## Finding the share of Se replaced by S that gives BiSb3Se6 (R3m) a chosen volume per atom

Target: a volume per atom of 25.71 Å³ for BiSb3Se6 (R3m), within 0.10 Å³. The setting to vary is the share of Se replaced by S. All runs use rev-vdW-DF2 in VASP 6.6.1. Settings are fixed in advance. They are 0, 16.7, 66.7, 91.7 and 100 %, and runs are possible at these only.

First run: at 91.7 %, the value is 25.00 Å³.

Too low so far. To find the direction, the next run is at 16.7 %. The result is 27.10 Å³.

A straight line through the last two runs reaches the target at about 66.3 %. The nearest available setting is 66.7 %. It gives 25.74 Å³.

This is within the tolerance. The search ends.